The task is to find which of 13 crystals that contain aluminium has a formation energy of -0.71 eV/atom, within 0.09 eV/atom. The formation energy is calculated for one candidate at a time with PBE in Quantum ESPRESSO.

The mean atomic mass is already known for every candidate and is listed below.

| candidate | structure | mean atomic mass (u) |
|---|---|---|
| Al3In3Sb2AsP3 | P31m | 69.7 |
| Al5Ni2Cu3 | P4/mmm | 44.3 |
| Sc2AlGaIn2N6 | Pm | 41.7 |
| LuAlO3 | R-3c | 50.0 |
| Al2GaP3O12 | C2 | 22.7 |
| Al3In2Sb4As | Imm2 | 87.3 |
| Al6C3N2 | R-3m | 20.5 |
| GaAlN2 | P-4m2 | 31.2 |
| AlW | Cmmm | 105.4 |
| LaAlNi | P-62m | 74.9 |
| LaZn2AlAs | P4/nmm | 74.3 |
| AlIn4AsP4 | Imm2 | 68.5 |
| Al3NiRu | I4mm | 48.1 |

Among crystals that contain aluminium, a higher mean atomic mass has in earlier results mostly gone with a higher formation energy, and the selection is made accordingly.

1. The first calculation, for Al5Ni2Cu3, yielded -0.38 eV/atom.
2. The result exceeds the target. The next candidate is therefore GaAlN2, whose mean atomic mass is lower at 31.2 u. Its result was -0.91 eV/atom.
3. The straight line through the two latest results met the target at a mean atomic mass of about 36.1 u, and Sc2AlGaIn2N6, at 41.7 u, was the nearest candidate left. It gave -0.66 eV/atom.

This identifies the crystal in question, and no further candidates were examined.